Searching crystals of space group I-4m2 for a target band gap

This section searches 12 crystals of space group I-4m2 for a band gap of 0.425 eV, with a tolerance of 0.080 eV. Each candidate is calculated in turn with MS2 using GPAW.

For all candidates, the mean atomic mass is already available, as listed below.

```
candidate   mean atomic mass (u)
Cd2PbSe3                     111
Al3SbAs2                      59
AlIn2P3                       58
ZrHfSe4                       98
In3SbAs2                     103
ZnCd2Se3                      88
Ga3SbAs2                      80
AlGa2P3                       43
In2AgAsSe2                    95
Al2GaP3                       36
GaB2P3                        31
Al3As2P                       44
```

For crystals of space group I-4m2, earlier results indicate that the mean atomic mass and the band gap mostly move in opposite directions: a higher mean atomic mass tends to accompany a smaller value of band gap. The choice of candidates follows this.

Starting with In2AgAsSe2, the band gap is found to be 0.000 eV. This result is too low, so the next candidate has a lower mean atomic mass: Ga3SbAs2, with 80 u. It gives 0.420 eV. The crystal therefore meets the requirement, and no further candidate is examined.